# Search for an effective hole mass target among crystals of space group I-4m2

The task is to find, among 14 crystals of space group I-4m2, one with an effective hole mass within 0.100 mₑ of 5.708 mₑ. Each candidate requires a separate LDA calculation in VASP. For each candidate, the band gap is available from earlier calculations. The values are these:

```
candidate	band gap (eV)
TaNbB2O8	3.079
SnSiO4	2.125
TaNbGa2O8	3.276
Zn4CdSe5	0.994
Hf2TiSiO8	3.777
Ga5As3P2	1.001
HfTiSiGeO8	2.909
AlIn6P7	0.859
Al2InSb2As	0.368
TaNbAl2O8	3.338
Al3Sb2As	0.882
SiGe2	0.393
AlB2PN2	0.840
TiSi2C3	0.781
```

Rule from earlier results, limited to crystals of space group I-4m2: a larger band gap mostly goes with a larger effective hole mass. This rule guides the choice.

Al2InSb2As is calculated first. Its effective hole mass is 0.100 mₑ. Too low. Next: Hf2TiSiO8, with a larger band gap (3.777 eV). Result: 5.774 mₑ. This is the crystal sought. The search is complete after two runs.